Finding the biaxial strain in the (001) plane at which ZrTi2N3 (I4/mmm) reaches a target in-plane stress

The aim of this numerical experiment is to find the biaxial strain in the (001) plane at which the in-plane stress of ZrTi2N3 (I4/mmm) reaches 9.8 GPa, within 1.0 GPa, using PET-MAD-S 1.6 calculations in UPET 0.3.1. The setup permits computations at -2, -1, +1 and +2 %, and no further settings are included in the series.

At -2 %, the starting point of the search, the result is -13.3 GPa. As the current result is too low and more stretching needs more tensile stress, the search continues on the side this indicates, with +1 %. That run gives 5.5 GPa.

A straight line through the last two runs reaches the target at about +1.7 %. The nearest available setting is +2 %, and there the calculation gives 10.3 GPa. This lies within the tolerance around the target of 9.8 GPa, so the search ends here after three runs.